### Finding the share of N replaced by C that gives Si3N4 (P6_3/m) a target gap between filled and empty levels

This workflow searches for the share of N replaced by C that brings the gap between filled and empty levels of Si3N4 (P6_3/m) to 0.24 eV (tolerance 0.10 eV). Each run is a PBEsol calculation in Quantum ESPRESSO. Only the settings 0, 3.12, 6.25 and 12.5 % are available for runs in this workflow.

Starting at 0 % gives a value of 4.17 eV.

The first run used a setting at the end of the available range, and its result was too high. Only settings on one side therefore remain, and the next to try is 6.25 %, which gives 0.25 eV.

As this falls within the tolerance, the search is complete after two runs.